The aim is to determine at which share of Zn replaced by Be the volume per atom of ZnS (zinc blende) reaches 19.31 Å³, within 0.30 Å³. This is addressed with calculations at the PBEsol level in VASP 6.6.1. Calculations are available only at 0, 25, 50, 75 and 100 %.

Initially, a run is made at 75 %. It returns 15.39 Å³. The value is lower than the target. To establish which way to proceed, a second calculation is performed at 100 %, which yields 14.18 Å³.

As the last step increased the deviation from the target, the direction is reversed. The calculation at 25 % yields 17.87 Å³. The result approached the target without reaching it, so the search continues in the same direction. At 0 % the value is 19.23 Å³. With this result inside the tolerance, the search is complete after four runs.